We look for the pressure that gives NiIrRu2 (P2/m) a volume per atom of 12.564 Å³, within 0.040 Å³, using PET-OMat-S calculations in UPET. The available runs cover 0, 5, 10 and 20 GPa and nothing in between.

A first run at 0 GPa returns 13.364 Å³. The value so far is too high. Since pressure lowers the volume per atom, the next setting to try is 10 GPa, which gives 12.923 Å³.

A linear estimate based on the last two runs lands at about 18.1 GPa, so the next run uses 20 GPa, the nearest available setting. It gives 12.563 Å³. This result falls inside the tolerance, and the search stops here.

The table below lists every run described above, in the order in which it was made.

| pressure (GPa) | volume per atom (Å³) |
|---|---|
| 0 | 13.364 |
| 10 | 12.923 |
| 20 | 12.563 |